The 11 crystals of space group P-4m2 are searched for a mean nearest-neighbour distance of 2.516 Å, within 0.020 Å, by calculating one candidate at a time with PBEsol in SIESTA 5.4.2. The candidates, with their known mean atomic mass:

| candidate | mean atomic mass (u) |
|---|---|
| ScNbO4 | 34 |
| MgGeP2 | 40 |
| YNbO4 | 41 |
| SiGe2Sn | 73 |
| Ba3Zr3In2N2 | 94 |
| Al3CuAs2Te2 | 69 |
| LaNbO4 | 49 |
| WSiC2 | 59 |
| MgCdTe2 | 98 |
| AlBP2 | 25 |
| Ca3Hf3Ge2C2 | 82 |

In earlier results for crystals of space group P-4m2, the mean nearest-neighbour distance is mostly larger where the mean atomic mass is higher. Candidates are chosen accordingly.

For YNbO4, the first candidate, the mean nearest-neighbour distance is 2.096 Å.

To bring the value up, SiGe2Sn with a higher mean atomic mass (73 u) is calculated next: 2.499 Å.

After two runs, SiGe2Sn meets the target with 2.499 Å.